Our aim is a maximum zone-centre phonon frequency without LO shift of 352.74 cm⁻¹ for Ta2As3P (Cm), within 0.70 cm⁻¹. The setting to vary is the strain along [001] under uniaxial stress, and each run is a PBEsol calculation in the unnamed code. Runs can be done at -2, -1, 0, +1 and +2 %, but not at any setting in between or beyond.

Our starting point is -1 %, which gives 351.15 cm⁻¹. Since the result is too low and the direction is not yet known, we make a second run at -2 %. The result is 354.44 cm⁻¹. The search ends without a match. The neighbouring settings -2 % and -1 % give results on either side of 352.74 cm⁻¹, and neither falls within the tolerance. Closest is -1 %, at 351.15 cm⁻¹. Drawing a straight line between them puts the target at roughly -1.5 %.